The biaxial strain in the (001) plane is varied until the calculated mean nearest-neighbour distance of NiPtSiGe (Pmc2_1) comes within 0.001 Å of 2.345 Å. All runs use PBEsol in VASP. Calculations can be carried out only at the following settings: -1, -0.5, 0, +0.5 and +1 %.

A first calculation at 0 % gives a value of 2.342 Å. At this stage the result was too low. It is known that stretching a crystal usually moves its atoms apart. Accordingly, the search moved to +0.5 %, where the calculated value was 2.346 Å. As this is within the tolerance of the target value, no further runs were made. The search required two runs. An interpolation between the runs gives about +0.375 % for exactly 2.345 Å.